This section determines the biaxial strain in its plane at which WS2 (single layer) attains a mean nearest-neighbour distance of 2.434 Å, with a tolerance of 0.002 Å. All runs use PBE in CP2K 2026.2. Only the settings -1.5, 0, +1.5 and +3 % can be computed.

The first run, at 0 %, gives 2.416 Å. The value so far is too low. It is known that stretching a crystal usually moves its atoms apart. The next setting is therefore +3 %, on the side this points to. It gives 2.439 Å.

The target lies between the results at 0 % and +3 %. The next run is therefore at +1.5 %, between the two, and gives 2.427 Å. The search ends without a setting that meets the tolerance. The target of 2.434 Å is bracketed by the results for +1.5 % and +3 %, which are neighbours. Of these, +3 % comes closest, with 2.439 Å. Between the two results, a straight line meets the target near +2.4 %.